The target was a mean nearest-neighbour distance of 2.051 Å for ZrB2 (P6/mmm), with a tolerance of 0.001 Å, and the setting to find was the pressure. All runs used PBEsol in SIESTA 5.4.2. The calculations could only be run at 0, 2.5, 5 and 10 GPa.

At 0 GPa, the first result was 2.060 Å. The result so far was too high, and pressure usually brings the atoms closer together. That pointed to 5 GPa as the next setting, which gave 2.047 Å.

A straight line through the last two runs reached the target at about 3.5 GPa. The nearest available setting was 2.5 GPa, which gave 2.053 Å. The search ended without a match. 2.051 Å lay between the results for the neighbouring settings 2.5 GPa and 5 GPa, yet both missed it by more than the tolerance. I reported 2.5 GPa, which gave 2.053 Å, as the closest. Linear interpolation between the two put the target at roughly 3.3 GPa.